The task is to find one of 11 crystals with the half-Heusler structure whose maximum zone-centre phonon frequency without LO shift is 210.18 cm⁻¹, within 5.00 cm⁻¹. The maximum zone-centre phonon frequency without LO shift is obtained from calculations with PET-MAD-S 1.6 in UPET 0.3.1, made for a single candidate at a time.

As a starting point, the following table lists the volume per atom for each candidate, as known from earlier calculations.

| candidate | volume per atom (Å³) |
|---|---|
| AlGaAu | 18.452 |
| BaICl | 40.898 |
| BaIF | 36.358 |
| ScHgGe | 22.390 |
| YPdBi | 24.890 |
| ScCuSn | 19.824 |
| TaIrGe | 17.957 |
| BaIBr | 43.203 |
| InAgSn | 25.927 |
| PdPtSi | 15.309 |
| InCuAu | 20.161 |

Earlier results for crystals with the half-Heusler structure show that those with a larger volume per atom mostly have a lower maximum zone-centre phonon frequency without LO shift. This guides the choice among the candidates.

1. The search starts with PdPtSi, and the result is 312.22 cm⁻¹.
2. To bring the result down, a crystal with a larger volume per atom is chosen, namely BaIF at 36.358 Å³, and it yields 124.91 cm⁻¹.
3. A straight line through the last two results puts the target at a volume per atom of about 26.776 Å³. Of the candidates left, InAgSn comes nearest, with 25.927 Å³, and it gives 131.28 cm⁻¹.
4. To raise the result, a crystal with a smaller volume per atom is chosen, namely TaIrGe at 17.957 Å³, and it yields 211.90 cm⁻¹.

This is the crystal that was sought, and the search ends here.